Finding the shear strain between [001] and [010] at which Sc5GaN6 (C2/m) reaches a target mean nearest-neighbour distance

The task is to bring the mean nearest-neighbour distance of Sc5GaN6 (C2/m) to 2.1750 Å, within 0.0030 Å, by changing the shear strain between [001] and [010]. Each run is a PBE calculation in VASP. The choice is limited to 0, +1.5, +3 and +4.5 %. A run at a setting in between is not possible.

We start at 0 %. The result is 2.2265 Å. The first setting lies at the end of the range. Its value is too high. So the search continues on the one side that is left, with +3 %. This gives 2.1928 Å. By a straight line through the last two runs, the target lies near +4.6 %. The nearest setting is +4.5 %. It yields 2.1751 Å. The value matches 2.1750 Å within the tolerance, and no further run is needed.